**A hunt through crystals of space group P-3m1 for a given elastic constant C33**

The search covers 13 crystals of space group P-3m1. The goal is an elastic constant C33 of 707.25 GPa, within 30.00 GPa. One by one, candidates get a PBEsol calculation in VASP.

The mean nearest-neighbour distance of every candidate is already known from earlier calculations. Here they are.

```
candidate  mean nearest-neighbour distance (Å)
TaNb2C3                                   2.22
SrZn2N2                                   2.22
HfTaC2                                    2.29
Ge3Se2S                                   2.73
SrCd2As2                                  2.80
BaLi2S2                                   2.56
Al3Cu                                     2.64
CdAuSn2                                   2.82
Cs2PdC2                                   2.22
VWC2                                      2.13
Li2CuBr3                                  2.67
LiSbTe2                                   2.99
SrAg2S2                                   2.67
```

Earlier results give a useful hint, at least for crystals of space group P-3m1. The mean nearest-neighbour distances and elastic constants C33 mostly move in opposite directions. So a candidate with a larger mean nearest-neighbour distance likely has a lower elastic constant C33.

We start with LiSbTe2. The result is 49.91 GPa. The result is below the target. We turn to a crystal with a smaller mean nearest-neighbour distance: TaNb2C3, at 2.22 Å. Its result is 569.15 GPa. Too low. VWC2 has a smaller mean nearest-neighbour distance, namely 2.13 Å, so it comes next. It gives 691.65 GPa. That is close enough to 707.25 GPa. The search among the crystals ends here.